# Search among crystals that contain hydrogen for a target volume per atom

It is to be determined which of 12 crystals that contain hydrogen reaches a volume per atom of 12.54 Å³, with a tolerance of 0.50 Å³. The calculations are run one candidate at a time in GPAW, with r2SCAN. The candidates are listed with their known mean atomic mass.

```json
[
  {"candidate": "Mg2CdH6", "structure": "Fm-3m", "mean atomic mass (u)": 19},
  {"candidate": "PbHF", "structure": "half-Heusler", "mean atomic mass (u)": 76},
  {"candidate": "SrScGeH", "structure": "P-6m2", "mean atomic mass (u)": 52},
  {"candidate": "CdH2", "structure": "rutile", "mean atomic mass (u)": 38},
  {"candidate": "CaGaSiH", "structure": "P3m1", "mean atomic mass (u)": 35},
  {"candidate": "Zn2FeH6", "structure": "Fm-3m", "mean atomic mass (u)": 21},
  {"candidate": "CsKH2F4", "structure": "I422", "mean atomic mass (u)": 31},
  {"candidate": "Na3LiH4", "structure": "Pm-3m", "mean atomic mass (u)": 10},
  {"candidate": "RbH", "structure": "rock salt", "mean atomic mass (u)": 43},
  {"candidate": "KCuH3", "structure": "I4/mcm", "mean atomic mass (u)": 21},
  {"candidate": "GaSnPbH", "structure": "P3m1", "mean atomic mass (u)": 99},
  {"candidate": "CaHF", "structure": "P4/nmm", "mean atomic mass (u)": 20}
]
```

For crystals that contain hydrogen, earlier results indicate that the volume per atom is mostly larger when the mean atomic mass is higher. This trend was applied when selecting candidates. SrScGeH is calculated first, and its volume per atom comes out as 21.00 Å³. With the result above the target, Na3LiH4 is calculated next, as its mean atomic mass of 10 u is lower. This yields 12.52 Å³. This crystal is therefore the one that was sought, and the search ends after two runs.